**A screen of crystals of space group Cm for a chosen formation energy**

Calculations with PBEsol in VASP, performed for one candidate at a time, were used to find which of 13 crystals of space group Cm has a formation energy of -0.4398 eV/atom, within 0.0500 eV/atom.

Values of the volume per atom from earlier calculations are available for all candidates and are collected in the table below.

| candidate | volume per atom (Å³) |
|---|---|
| AlGa2BP4 | 17.8 |
| In4NiAg6Au | 17.7 |
| Mn2WSiO7 | 12.5 |
| Al7BN8 | 9.8 |
| Al6GaInAs2P6 | 21.6 |
| ScHfVW2Mo | 17.3 |
| AlGa5Sb4As2 | 26.6 |
| Ta3CN2 | 11.5 |
| Mn2CuAsSe4 | 22.5 |
| Sn5PbTeSe2S3 | 26.0 |
| Ge3Sn2Te2Se2S | 25.3 |
| MgZnS2 | 20.9 |
| SiGe2Sn3 | 27.9 |

The choice of the next candidate was based on earlier results for crystals of space group Cm, in which a larger volume per atom mostly accompanies a higher formation energy.

1. We began with MgZnS2, whose formation energy comes out as -1.1076 eV/atom.
2. With the value below the target, we turned to AlGa5Sb4As2, whose volume per atom is larger at 26.6 Å³, giving -0.1676 eV/atom.
3. Following the linear estimate of about 24.9 Å³ for the volume per atom, the next candidate was Ge3Sn2Te2Se2S (25.3 Å³), which yields -0.2346 eV/atom.
4. Assuming a linear relation between the last two points, the target corresponds to a volume per atom of roughly 21.3 Å³. Among the candidates left, Al6GaInAs2P6 is closest at 21.6 Å³, and it yields -0.4604 eV/atom.

No other candidates were needed, because this crystal meets the target of -0.4398 eV/atom within the tolerance.